We search 10 crystals that contain gallium for a crystal with a band gap of 1.09 eV, accepting deviations up to 0.02 eV. Each candidate is calculated separately with PBEsol+D3 in PySCF 2.15.1. The crystal structures were taken from an earlier relaxation with PBEsol. Already available for every candidate is the mean atomic mass, listed in the following table.

| candidate | structure | mean atomic mass (u) |
|---|---|---|
| GaAlP2 | Pmn2_1 | 39.66 |
| GaAlAs2 | Pmn2_1 | 61.64 |
| Al2GaAs2P | P3m1 | 50.75 |
| Al2Ga2As3P | Pm | 56.14 |
| GaInSb2 | P-4m2 | 107.02 |
| GaAlAs2 | P-4m2 | 61.64 |
| Al2Ga2AsP3 | Pm | 45.16 |
| GaAlP2 | P3m1 | 39.66 |
| GaAlN2 | P-4m2 | 31.18 |
| AlGaAsP | Pm | 50.65 |

For crystals that contain gallium, earlier results indicate that a higher mean atomic mass mostly comes with a smaller band gap, so the next candidate is picked accordingly.

1. We begin with Al2GaAs2P, and the calculation gives 1.25 eV.
2. Since the result lies above the target, we turn to a crystal with a higher mean atomic mass, namely GaAlAs2 (Pmn2_1) at 61.64 u. It gives 1.10 eV.

With this value inside the tolerance, the crystal sought has been found, and the search ends after two runs.